**Searching crystals of space group P3m1 that contain iridium for a target c-axis product of resistivity and mean free path**

The task is to find, among 12 crystals of space group P3m1 that contain iridium, one with a c-axis product of resistivity and mean free path of 8.064 ×10⁻¹⁶ Ω m², to within 0.300 ×10⁻¹⁶ Ω m². Each candidate needs its own PBEsol calculation in VASP.

Previous calculations supply the Fermi velocity of all candidates, listed below.

| candidate | mean Fermi velocity (×10⁵ m/s) |
|---|---|
| AlCoIr2 | 2.69 |
| AlPtIr | 7.11 |
| Co2RhIr | 3.52 |
| AlCuAgIr | 6.66 |
| CuAgIrRu | 4.66 |
| Cu2AgIr | 4.93 |
| CuAgRhIr | 3.85 |
| RhIr2Mo | 4.45 |
| CuIr | 4.09 |
| CoIr | 3.47 |
| NiIr2Ru | 3.57 |
| Co2NiIr | 2.46 |

Among crystals of space group P3m1 that contain iridium, those with a higher Fermi velocity mostly have a larger c-axis product of resistivity and mean free path in earlier results, and this guides our choice.

For RhIr2Mo, the first candidate, you obtain 8.595 ×10⁻¹⁶ Ω m².

Since the value exceeds the target, CuIr comes next, with a lower Fermi velocity of 4.09 ×10⁵ m/s. It gives 9.071 ×10⁻¹⁶ Ω m².

With CuIr, the value moves the wrong way. The Fermi velocity does not tell the whole story, so you keep searching. Since the value exceeds the target, CuAgRhIr comes next, with a lower Fermi velocity of 3.85 ×10⁵ m/s. It gives 10.368 ×10⁻¹⁶ Ω m².

The rule of thumb fails for CuAgRhIr, whose result lies further from the target. Other factors besides the Fermi velocity matter, and the search continues. To bring the value down, you take CoIr, with a lower Fermi velocity (3.47 ×10⁵ m/s), and obtain 8.146 ×10⁻¹⁶ Ω m².

The value is close enough to 8.064 ×10⁻¹⁶ Ω m², so this crystal is the answer.